Question: at what biaxial strain in the (11-20) plane is the in-plane stress of MnNiP (P-62m) equal to -4.24 GPa, within 0.40 GPa? Method: PET-OMat-S calculations with UPET. The choice is limited to -1.6, -0.8, +0.8 and +1.6 %, the only settings at which runs can be made.

At +0.8 %, the first result is 1.86 GPa. Because more stretching needs more tensile stress, a value that is too high points to -1.6 %. That run gives -4.27 GPa. The result is within the tolerance, so no more runs are needed. The search took two runs.